**Screening crystals that contain molybdenum to match a target Fermi velocity**

Which of 12 crystals that contain molybdenum had a Fermi velocity of 8.25 ×10⁵ m/s, within 0.20 ×10⁵ m/s? To find out, we calculated the Fermi velocity of one candidate at a time, using PBE in VASP 6.6.1. The structures used here came from an earlier relaxation with PBEsol.

For every candidate, the mean atomic mass was known in advance. It is given in the table below.

```
candidate,structure,mean atomic mass (u)
MoC,NiAs type,53.98
WMo3,P4/mmm,117.92
TaMoC2,R-3m,75.23
TaWMo,I4mm,153.58
MoC,zinc blende,53.98
MoAs,NiAs type,85.44
TaMoN2,P-3m1,76.23
CoNi2Mo,F-43m,68.07
CoCuRhMo,I-4m2,80.33
TiMo,Cmmm,71.91
WMo,Imma,139.90
Al2Mo,I4/mmm,49.97
```

Among crystals that contain molybdenum, a higher mean atomic mass had mostly gone together with a higher Fermi velocity in earlier results. This pattern helped us decide which candidate to try.

1. The first candidate was WMo3, and its Fermi velocity came out as 4.98 ×10⁵ m/s.
2. Too low. We moved to a crystal with a higher mean atomic mass and chose TaWMo, at 153.58 u. Its result was 8.23 ×10⁵ m/s.

The value lay within the tolerance, so this crystal was the one, and the search was complete after two runs.